I look among 12 crystals of space group I-42m for one with a band gap of 1.097 eV, to within 0.100 eV. Each candidate is calculated in turn with PBEsol in GPAW 26.7.0.

For each candidate the mean nearest-neighbour distance is already known from earlier calculations, as follows.

```
candidate,mean nearest-neighbour distance (Å)
Al4SbAs3,2.49
K2GaInSe4,2.70
ZnCu2GeTe4,2.56
NaLaTi2O6,2.06
SiGe2C5,1.73
KScNb2O6,2.09
Tl2NiPbTe4,2.73
Mg2AlAgSe4,2.47
Cu2ZnSnS4,2.30
Tl2CdGeTe4,2.86
ZrTi3O8,1.90
Zr2GeSnO8,1.95
```

For crystals of space group I-42m, earlier results suggest that the band gap is mostly smaller where the mean nearest-neighbour distance is larger. I pick candidates on that basis.

For ZnCu2GeTe4, the first candidate, the band gap is 0.000 eV.

The result is too low. Next is KScNb2O6, with a mean nearest-neighbour distance of 2.09 Å, which is smaller. It gives 0.000 eV.

Too low, so next a crystal with a smaller mean nearest-neighbour distance: SiGe2C5, at 1.73 Å. It gives 1.059 eV.

It matches 1.097 eV within the tolerance, so this is the crystal I wanted.